Question: at which strain along [110] under uniaxial stress does the mean nearest-neighbour distance of InAs (zinc blende) reach 2.645 Å, within 0.001 Å? Calculations with r2SCAN in the unnamed code answer it. The set of possible settings is fixed. It consists of -2.25, -1.5, -0.75 and 0 %.

Start at -1.5 %. Result: 2.635 Å. Because stretching a crystal usually moves its atoms apart and the current value is too low, the next setting to try is 0 %. This yields 2.645 Å. The tolerance is met. The search stops here.